To find out which strain along [010] under uniaxial stress gives SiGe2SnO8 (Pmmm) a band gap of 3.04 eV, within 0.01 eV, we carry out a series of HSE06@PBE calculations in GPAW. Before these calculations, all structures were relaxed with PBE. Calculations are available only at the following settings: -2, -1, 0, +1 and +2 %.

The search opens with a run at +2 %, which gives 2.85 eV.
The opening run was placed at the edge of the range of settings. Its result fell short of the target, which leaves only the settings on one side to explore. Moving to +1 % gives 2.90 eV.
The last two runs, joined by a straight line, suggest about -1.8 %. We therefore try -2 %, the nearest available setting, which gives 3.11 eV.
From a linear estimate based on the last two runs, the target should be reached near -1.0 %. The closest setting we can use is -1 %, and it yields 3.04 eV.
That is close enough to the target of 3.04 eV, and the search stops.